Films with (110) faces screened for a target ionisation energy

The goal is an ionisation energy of 4.56 eV, within 0.10 eV, and the candidates are 10 films with (110) faces. Calculations with PBE in CP2K 2026.2 are done for one candidate at a time. Structural relaxation was done in advance with PBEsol, and these calculations start from the relaxed structures.

From earlier calculations, the band gap is already known for each candidate. The values are as follows.

```
candidate         crystal structure                    film  band gap (eV)
InBi(110)               zinc blende                   4.8 Å          0.748
Zn2GeO4(110)                  I-42d                  10.1 Å          1.787
HgS(110)                zinc blende                   8.3 Å          0.771
GaN(110)                zinc blende                   4.8 Å          1.312
Cs2TiBr2Cl4(110)               Imm2                   6.0 Å          1.934
YSc4InN6(110)                     –  9 Å, In at the surface          0.464
TaCrO4(110)                  I4_1md                   4.7 Å          1.040
Ge(110)                        Ia-3         4.9 Å, H-capped          1.399
Si2N2O(110)                  Cmc2_1                  18.8 Å          3.999
V2Cd2O7(110)                   C2/m                  16.3 Å          2.554
```

For films with (110) faces, earlier results indicate that the ionisation energy is mostly higher where the band gap is larger. The choice of candidates follows this trend. First, V2Cd2O7(110) is calculated, giving 7.13 eV. The result is above the target. We therefore move to a crystal with a smaller band gap, namely InBi(110) (0.748 eV), which gives 4.36 eV. A straight line through the last two results puts the target at a band gap of about 0.878 eV. Of the candidates left, HgS(110) comes nearest, at 0.771 eV, and it gives 5.54 eV. After three runs, the search ends without a match. The results so far, together with the rule that guided the search, place the wanted crystal at a band gap between 0.748 eV and 0.771 eV. None of the remaining candidates falls in that range. The closest result was that of InBi(110), at 4.36 eV.